Which strain along [0001] under uniaxial stress gives MgGeN2 (R-3m) a volume per atom of 9.91 Å³? A deviation of up to 0.01 Å³ is accepted. The volume per atom is calculated with PBE in SIESTA. Runs are possible only at -0.8, 0, +0.8 and +1.6 %.

We start at +0.8 % and get 10.04 Å³. So far the result is too high. We know that stretching a crystal usually gives it more volume. That points to 0 %, which gives 9.98 Å³. By a linear estimate, the target lies at about -0.93 %. The closest available setting is -0.8 %, and it gives 9.91 Å³. The target is 9.91 Å³, and this result lies within the tolerance. We stop here.